Which of 13 crystals that contain hafnium reaches a formation energy of −1.38 eV/atom within 0.10 eV/atom? We answer this by calculating each candidate in turn with PBEsol in VASP.

Earlier calculations give the volume per atom of each candidate, as the table lists.

```
candidate,structure,volume per atom (Å³)
HfTi2CN2,P3m1,10.26
Zr2Hf2TiN5,R-3m,11.14
HfTiTa2O8,Cmm2,11.66
Hf5As5O2,C2/m,16.72
Hf2CS,P6_3/mmc,14.44
Hf5Nb,Pmm2,20.73
LiHfAlPd,F-43m,15.31
Hf4NiPt3Ge4,R3m,18.25
HfSnO4,Pmn2_1,12.29
HfAlTlBi2,P-4m2,31.00
HfSi2GeO8,Pmmm,9.51
HfNi2,cubic Laves,13.24
ZrHf2O6,I4/mmm,10.64
```

Earlier results for crystals that contain hafnium show that those with a larger volume per atom mostly have a higher formation energy. This guides the choice of candidates. Hf4NiPt3Ge4 comes first and gives −0.94 eV/atom. The result exceeds the target. We therefore pick LiHfAlPd, whose volume per atom is smaller at 15.31 Å³, and obtain −0.62 eV/atom. The result for LiHfAlPd moves away from the target, against the rule of thumb, so the volume per atom is not all that counts. The search goes on. Since the value lies above the target, we choose a smaller volume per atom and calculate HfTiTa2O8 (11.66 Å³), which gives −3.03 eV/atom. A linear estimate from the last two results suggests a volume per atom of about 14.16 Å³. Among those left, Hf2CS is closest with 14.44 Å³. Its result is −1.47 eV/atom. The search therefore ends with this crystal after four runs.